Calculations with r2SCAN in VASP 6.6.1 were run on 10 crystals that contain magnesium, one at a time, to find one whose maximum zone-centre phonon frequency without LO shift reached 388.1 cm⁻¹ within 20.0 cm⁻¹.

The bulk modulus of each candidate was already known from earlier calculations:

```
candidate,structure,bulk modulus (GPa)
MgSe,R3m,50.4
MgHfO3,R3m,133.5
MgO,P4_2/mnm,120.7
Mg2SiO4,spinel,195.8
Mg2TeSe,R3m,42.9
MgRh,CsCl type,129.8
MgTe,R3m,37.9
MgSnN2,R3m,128.7
MgS,R3m,61.0
RbMg4As2P,P4/mmm,30.7
```

Guide for the choice: in earlier results for crystals that contain magnesium, those with a higher bulk modulus mostly also had a higher maximum zone-centre phonon frequency without LO shift.

The search began with Mg2SiO4. Result: 835.1 cm⁻¹. The last result was above the target. Next was MgS, chosen for its lower bulk modulus of 61.0 GPa, and it gave 380.2 cm⁻¹. That matched the target of 388.1 cm⁻¹ within the tolerance, and the search among crystals stopped here.